Which of 12 crystals of four elements had a maximum zone-centre phonon frequency without LO shift of 351.0 cm⁻¹, within 20.0 cm⁻¹? To find out, we calculated the maximum zone-centre phonon frequency without LO shift of one candidate at a time, using PBEsol in GPAW 26.7.0.

Before starting, we collected the bulk modulus of every candidate from earlier calculations, as shown in the following table.

<table>
<tr><th>candidate</th><th>structure</th><th>bulk modulus (GPa)</th></tr>
<tr><td>CaAlAsO</td><td>P6_3mc</td><td>71.67</td></tr>
<tr><td>GaIn2BiSb2</td><td>Imm2</td><td>43.51</td></tr>
<tr><td>AlInBiAs</td><td>R3m</td><td>49.27</td></tr>
<tr><td>K2CuAsCl6</td><td>Fm-3m</td><td>39.98</td></tr>
<tr><td>Sr2H2BrCl</td><td>P4mm</td><td>40.62</td></tr>
<tr><td>LiInAgPd</td><td>F-43m</td><td>98.69</td></tr>
<tr><td>Al4SeC2S</td><td>I-4</td><td>111.37</td></tr>
<tr><td>AlIn2AsP2</td><td>P3m1</td><td>68.94</td></tr>
<tr><td>LiBeCuIr</td><td>F-43m</td><td>156.61</td></tr>
<tr><td>NaSr2SiI</td><td>P4mm</td><td>13.90</td></tr>
<tr><td>Zn6TeSe3S2</td><td>P3m1</td><td>65.66</td></tr>
<tr><td>Rb2ScInSe4</td><td>I-42m</td><td>22.93</td></tr>
</table>

Our choice was guided by earlier results for crystals of four elements. In those, a higher bulk modulus had mostly come with a higher maximum zone-centre phonon frequency without LO shift.

1. We began with CaAlAsO and obtained a maximum zone-centre phonon frequency without LO shift of 771.4 cm⁻¹.
2. We were above the target. Following the rule of thumb, we tried NaSr2SiI, whose bulk modulus of 13.90 GPa is lower. The result was 278.1 cm⁻¹.
3. A straight line through the last two results gave about 22.44 GPa for the bulk modulus we needed. The closest candidate still available was Rb2ScInSe4, at 22.93 GPa, and it gave 270.1 cm⁻¹.
4. Against the rule of thumb, Rb2ScInSe4 took us further from the target. This showed that the bulk modulus alone did not decide the result, and the search went on. We were below the target. Following the rule of thumb, we tried K2CuAsCl6, whose bulk modulus of 39.98 GPa is higher. The result was 289.2 cm⁻¹.
5. The last value was too low, so we looked for a higher bulk modulus. With 49.27 GPa, AlInBiAs fit, and it gave 341.6 cm⁻¹.

That was close enough, and we had found the crystal we were after.